The question is which shear strain ε_xy brings the shortest interatomic distance of Na (bcc) to 3.600 Å, within 0.002 Å. Calculations with PBEsol in the unnamed plane-wave code answer it. Runs are possible only at 0, +0.29, +0.57, +0.86, +1.14, +1.43, +1.71 and +2 %.

Run one is at 0 %. It gives 3.614 Å. The first setting lay at the edge of the range. The resulting value was too high. The search could only continue in one direction. It continued with +0.57 %. The value there is 3.601 Å. This is close enough to 3.600 Å. The search is complete.